# The maximum zone-centre phonon frequency without LO shift of crystals that contain titanium and the search for a target value

Which of 11 crystals that contain titanium has a maximum zone-centre phonon frequency without LO shift of 410 cm⁻¹, within 20 cm⁻¹? The maximum zone-centre phonon frequency without LO shift is calculated with PET-MAD-S 1.6 in UPET, one candidate at a time.

Bulk modulus for each candidate, from earlier calculations:

```
candidate   structure  bulk modulus (GPa)
TiNb2CN2       I4/mmm                 245
Ti4AlBiC2       P-6m2                 126
TiTa2Nb3N6       P3m1                 262
Ti3VB4             Pm                 181
TiVGe2           Pmmm                 128
TiAl2Ag        P4/mmm                  90
TiNbAlC           R3m                 153
Ti2TaNbN4        P2/m                 265
TiNbGa6          C2/m                  99
KTiS2           P-3m1                  61
Ti3Nb2V2N7        R3m                 271
```

Among crystals that contain titanium, a higher bulk modulus has mostly gone with a higher maximum zone-centre phonon frequency without LO shift in earlier results, and the choice follows this.

The first candidate is TiNbAlC, with a maximum zone-centre phonon frequency without LO shift of 658 cm⁻¹.

Too high, hence KTiS2, with bulk modulus 61 GPa, which is lower. It gives 404 cm⁻¹.

So this crystal is the one sought.